Which of 12 crystals of space group P-4m2 that contain nitrogen has a minimum direct gap of 3.9 eV, to within 0.1 eV? I answer it with r2SCAN in VASP, one candidate after another. The table below lists the volume per atom of each candidate from earlier calculations.

| candidate | volume per atom (Å³) |
|---|---|
| RbTiCuN2 | 16.732 |
| Al2Ga3InN6 | 11.704 |
| GaIn3N4 | 14.509 |
| AlGaIn2N4 | 13.100 |
| Y2AlInN4 | 14.928 |
| YAl2Ga3N6 | 12.037 |
| Al4SbP2N | 19.073 |
| Al3InAs2N2 | 16.447 |
| KLiSnN2 | 17.142 |
| AlB2N3 | 7.264 |
| Ga2PN | 15.481 |
| Al2GaInN4 | 11.832 |

Among crystals of space group P-4m2 that contain nitrogen, a larger volume per atom mostly goes with a smaller minimum direct gap, according to earlier results. That guides which candidate I try.

1. My first calculation is for RbTiCuN2 and gives 1.4 eV.
2. The result falls short, so a crystal with a smaller volume per atom comes next. For AlB2N3 (7.264 Å³) I get 3.9 eV.

It falls within the tolerance, so this crystal is the one, found after two runs.